**Search over biaxial strain in the (0001) plane for a wanted mean nearest-neighbour distance of ZrHf2CN (R3m)**

What biaxial strain in the (0001) plane brings the mean nearest-neighbour distance of ZrHf2CN (R3m) to 2.225 Å, within 0.001 Å? This was settled by calculations with PBEsol, using VASP. Runs can only be carried out at the following settings: -1.5, -1, -0.5 and 0 %.

At -1 %, the first run gave 2.218 Å.

It is known that stretching a crystal usually moves its atoms apart. With the current value too low, the search was therefore moved to 0 %, where 2.225 Å was found.

This agrees with the target of 2.225 Å within the tolerance. In total, two runs were made.